For GeSe (single layer), I want the biaxial strain in its plane that puts the ionisation energy at 4.02 eV, within 0.04 eV. The runs use PBEsol in VASP 6.6.1. Only the settings -1.5, 0, +1.5 and +3 % can be calculated here.

I start at 0 %, which gives 4.31 eV.

Too high so far. Since a single run does not fix the direction, I run at +1.5 % as well and get 4.55 eV.

A linear estimate gives about -1.8 %. The nearest setting to that is -1.5 %, where the result is 4.04 eV.

That is close enough to the target of 4.02 eV, and the search ends here.